### Finding a given electron affinity among films that contain selenium

Goal: an electron affinity of 4.75 eV, within 0.06 eV, among 9 films that contain selenium. Method PBEsol, program unnamed, one crystal per run.

Band gap for each candidate, from earlier calculations:

```
candidate          crystal structure    film  band gap (eV)
BeCdHgSe3(11-20)                P3m1   4.1 Å           2.01
FeAsSe(100)                   P2_1/c  10.7 Å           0.19
Lu2Se3(010)                     Immm  11.0 Å           1.38
Zn2BeTeSe2(11-20)               P3m1   4.0 Å           2.68
Pt2TeSe2S(010)                    Cm   3.8 Å           0.58
Zn4CdTe4Se(100)                 Imm2   4.3 Å           2.28
BaFe2Se3(001)                   Pnma   4.5 Å           0.21
Mg4Se3S(11-20)                 P-6m2   6.7 Å           2.34
TlAgSe(010)                     Pnma   4.6 Å           0.63
```

For films that contain selenium, earlier results give a trend: where the band gap is larger, the electron affinity is mostly smaller. The choice of candidates follows this.

1. BaFe2Se3(001) first. Result 4.55 eV.
2. Below target, so smaller band gap next: FeAsSe(100), band gap 0.19 eV, gives 4.72 eV.

This is the crystal sought. Search closed.